There are 13 crystals of space group P-3m1 to choose from. We want one with a minimum direct gap of 4.76 eV, give or take 0.10 eV. We calculate one candidate at a time with HSE06 in the unnamed code. Earlier calculations give the formation energy for each candidate. They are listed in the table below.

| candidate | formation energy (eV/atom) |
|---|---|
| CdPb2SeS2 | −0.58 |
| CaCu2Te2 | −0.83 |
| BaMg2As2 | −1.10 |
| Sr2MgS3 | −2.02 |
| Y2O3 | −3.67 |
| Ba3Zr2PbO9 | −2.85 |
| MgZn2P2 | −0.47 |
| CaCu2Se2 | −1.04 |
| Y2S3 | −2.24 |
| Ba3ZrTi2O9 | −3.29 |
| Y2Se3 | −2.01 |
| MgPb2S3 | −0.85 |
| SrCaO2 | −2.74 |

For crystals of space group P-3m1, earlier results show that the formation energy and the minimum direct gap mostly move in opposite ways. So a higher formation energy points to a smaller minimum direct gap. I chose candidates with this in mind.

The search begins with BaMg2As2. Its minimum direct gap is 2.18 eV.

This is too low. So we pick a crystal with a lower formation energy: Ba3Zr2PbO9, with −2.85 eV/atom. It gives 4.83 eV.

The value is close enough to 4.76 eV. This crystal is the answer.